# Screening films with (110) faces by ionisation energy

Among 12 films with (110) faces, we want the one that reaches an ionisation energy of 5.282 eV, within 0.100 eV. We compute the ionisation energy with PBE+D3 in CP2K 2026.2, one crystal after another. Before these calculations, we relax the crystal structures with a different method, PBEsol.

Earlier calculations tell us the band gap of all the candidates. Let us write them down.

\begin{tabular}{lrrr}
\hline
candidate & crystal structure & film & band gap (eV) \\
\hline
InCuSe2(110) & I-42d & 4.1 Å & 1.31 \\
Cd2As2O7(110) & C2/m & 16.4 Å & 1.86 \\
KHS(110) & P2\_1/m & 9.5 Å & 3.23 \\
Cd2Ge2As3P(110) & – & 8 Å, P at the surface & 0.70 \\
Na2BrCl(110) & P4/mmm & 5.8 Å & 4.75 \\
Cd2Ge2BiAs3(110) & – & 8 Å, Bi at the surface & 0.38 \\
Cd2Ge2As3N(110) & – & 8 Å, N at the surface & 0.56 \\
SnSiO4(110) & C222\_1 & 5.1 Å & 2.64 \\
MgZnO2(110) & P4/mmm & 10.6 Å & 1.31 \\
Cs2RbI3(110) & I4/mmm & 15.1 Å & 3.81 \\
InAs(110) & zinc blende & 19.4 Å & 0.37 \\
Al2GaN3(110) & – & 9 Å, Ga at the surface & 0.40 \\
\hline
\end{tabular}

Among films with (110) faces, a larger band gap mostly goes with a higher ionisation energy, judging by earlier results. That guides our choice here.

1. First up is SnSiO4(110). It comes out at 8.480 eV.
2. The result is above the target, so we go for a smaller band gap. With InAs(110), at 0.37 eV, we get 4.792 eV.
3. The linear estimate from our last two results points to a band gap of about 0.67 eV. We take Cd2Ge2As3P(110), nearest at 0.70 eV, and get 5.034 eV.
4. That is too low, so we pick a crystal with a larger band gap: InCuSe2(110), at 1.31 eV, which gives 5.232 eV.

That is the one we want, so we stop the search after four runs.